Using the unnamed code with HSE06, candidates from 12 crystals that contain carbon are calculated one by one until one has a transverse speed of sound of 6.616 km/s within 0.200 km/s. Each candidate's mean atomic mass is known in advance and listed below.

\begin{tabular}{lrr}
\hline
candidate & structure & mean atomic mass (u) \\
\hline
Nb4CN3 & Fmm2 & 53.2 \\
V6CN2 & P-31m & 38.4 \\
Ti3VC4 & I4/mmm & 30.3 \\
HfNb3CN3 & Pm-3m & 63.9 \\
Ta2VC3 & P-3m1 & 74.8 \\
ZrTaC2 & P-3m1 & 74.0 \\
HfTa2SiC4 & P3m1 & 77.1 \\
ZrTa2SiC4 & P3m1 & 66.2 \\
Ti7NbC4 & R3m & 39.7 \\
Ta3MoC4 & Pmmm & 85.9 \\
Y2C & R-3m & 63.3 \\
Ti3C2N & I4/mmm & 30.3 \\
\hline
\end{tabular}

Guiding the choice is a trend from earlier results for crystals that contain carbon: those with a higher mean atomic mass mostly have a lower transverse speed of sound.

A first calculation, for ZrTaC2, returns 4.593 km/s.

Too low. Turning to a lower mean atomic mass, the next candidate is Ti7NbC4 (39.7 u), which gives 3.863 km/s.

This time the rule fails: Ti7NbC4 moves away from the target, so more than mean atomic mass is at play. The search proceeds. Since the result falls short of the target, Ti3C2N follows, with a lower mean atomic mass of 30.3 u, and yields 6.679 km/s.

With a result matching 6.616 km/s, this crystal is the one looked for. It took three runs.